For Ge2SiN4 (Cc), we look for the biaxial strain in the (100) plane that brings the volume per atom to 10.719 Å³, to within 0.030 Å³, using PBEsol calculations in VASP. Runs can be done only at -1.5, 0, +1.5 and +3 %, and at no other settings.

At +1.5 %, the first result is 10.906 Å³. -1.5 % comes next, because the value is too high and stretching a crystal usually gives it more volume. This run gives 10.505 Å³.

Drawing a straight line through the last two results puts the target near +0.1 %. We run the nearest available setting, 0 %, and get 10.705 Å³. Close enough to 10.719 Å³, so no further runs are needed.